# Tuning the maximum zone-centre phonon frequency without LO shift of Al4SbAsP2 (P-42m) by strain along [110] under uniaxial stress

We search for the strain along [110] under uniaxial stress that brings the maximum zone-centre phonon frequency without LO shift of Al4SbAsP2 (P-42m) to 372 cm⁻¹ ± 1 cm⁻¹, using MACE-MPA-0 in MACE. No settings other than -3.6, -2.4, -1.2 and 0 % can be run.

A first calculation at -1.2 % returns 377 cm⁻¹. The result is above the target. A run at 0 % shows which way to move, giving 372 cm⁻¹. The tolerance is met, and the search concludes.